For BP (wurtzite), the shear strain between [1-100] and [11-20] is varied until the mean nearest-neighbour distance is 1.9278 Å within 0.0020 Å. All runs use LDA in GPAW. Calculations can be run at 0, +2.25, +4.5 and +6.75 % only.

The first run, at 0 %, gives 1.9405 Å. The result of the first run, made at an end of the range, is too high. Only settings on one side are left, and +2.25 % comes next, giving 1.9312 Å.

The step moved toward the target but fell short. At +4.5 % the result is 1.9223 Å. Between the neighbouring settings +2.25 % and +4.5 % the result passes 1.9278 Å without either coming within the tolerance. The nearest result is 1.9312 Å, for +2.25 %. A straight line between the two gives the target at about +3.1 %.